Matching a given band gap among crystals of space group P6_3/mmc

The band gap of 14 crystals of space group P6_3/mmc is calculated one candidate at a time, with r2SCAN+D3(BJ)-ATM in the unnamed code, until one comes within 0.1 eV of 4.4 eV.

For each candidate, the formation energy has been determined in earlier calculations:

```
candidate,formation energy (eV/atom)
LiScO2,-3.10
TaC,-0.58
Ir3W,-0.36
LaCuO2,-2.50
GaCuO2,-1.52
TaS2,-1.28
RbScO2,-2.70
GaSe,-0.68
CuScO2,-2.61
WSe2,-0.62
LaAgO2,-2.37
Ru2B3,-0.36
LaGaAu,-0.85
InSe,-0.67
```

For crystals of space group P6_3/mmc, a higher formation energy has in earlier results usually been accompanied by a smaller band gap. The next candidate was selected accordingly.

The first calculation, for RbScO2, yields a band gap of 1.6 eV. This result is too low, so a crystal with a lower formation energy is taken next: LiScO2, with −3.10 eV/atom. It gives 4.4 eV. LiScO2 meets the target with 4.4 eV, after two runs.